We want to find the strain along [110] under uniaxial stress at which the band gap of SiO2 (P4_12_12) comes to 5.508 eV, to within 0.004 eV, using PBE+D3(BJ) calculations in Quantum ESPRESSO. Before these calculations, the structures had already been relaxed with PBE. The setup allows runs at -2, -1, 0, +1 and +2 % only, and nothing in between.

Our first calculation was done at 0 %. It gives 5.530 eV. That is too high, and one run does not tell us which way to go, so we made a second run at -1 %. It gives 5.551 eV. The last two runs define a straight line that crosses the target at about +1.0 %. At +1 %, the closest setting we can use, the result is 5.507 eV. That meets the target of 5.508 eV within the tolerance, which ends the search after three runs.